# Search over biaxial strain in the (100) plane for a target strain normal to the plane of Cd6TeSe5 (Cm)

For Cd6TeSe5 (Cm), the question was at which biaxial strain in the (100) plane its strain normal to the plane would equal -0.8 %, within 0.2 %. It was answered with bond-order calculations run in LAMMPS. No runs were possible at settings other than -1.6, -0.8, +0.8 and +1.6 %.

The first calculation was done at +1.6 % and gave -1.5 %. The value so far was too low. Since a crystal that is stretched in a plane usually gets thinner across it, the next run used -0.8 %, which gave 0.7 %. The straight line through the two latest points met the target at about +0.84 %. At +0.8 %, the nearest available setting, the result was -0.8 %. That value was close enough to -0.8 %, and the search stopped there, having taken three runs.